Which of 13 films with (001) faces reaches an electron affinity of 2.55 eV, to within 0.10 eV? Candidates are calculated in turn with HSE03 in VASP 6.6.1. Geometries come from a separate, earlier relaxation with PBEsol. The following table collects the band gap of each candidate from earlier calculations.

```
candidate      crystal structure                     film  band gap (eV)
KI(001)                        –    8 Å, K at the surface          4.495
Sr3Cd2O5(001)                  –  13 Å, Cd at the surface          1.432
HfO2(001)                 P2_1/c                   10.3 Å          4.931
MnF2(001)                 rutile                    9.9 Å          3.347
ThS2(001)                   Pnma                    4.3 Å          3.869
TlI(001)                       –   8 Å, Tl at the surface          3.679
YN(001)                        –    7 Å, Y at the surface          1.067
MgO(001)               rock salt                   10.5 Å          4.733
SnSiO4(001)              P-42_1m                   11.9 Å          1.409
PbSe(001)              rock salt                   12.2 Å          1.199
RbI(001)                       –   8 Å, Rb at the surface          4.565
SnO2(001)                   Pa-3                   10.2 Å          1.723
CsI(001)                       –   8 Å, Cs at the surface          4.703
```

Earlier results for films with (001) faces show that those with a larger band gap mostly have a smaller electron affinity, and this guides the choice of candidates.

First, MgO(001) is calculated, giving an electron affinity of 1.46 eV.

Since the result falls short of the target, the next choice is TlI(001), whose band gap of 3.679 eV is smaller. It yields 2.57 eV.

With this result the crystal sought is found, and no further candidates are examined.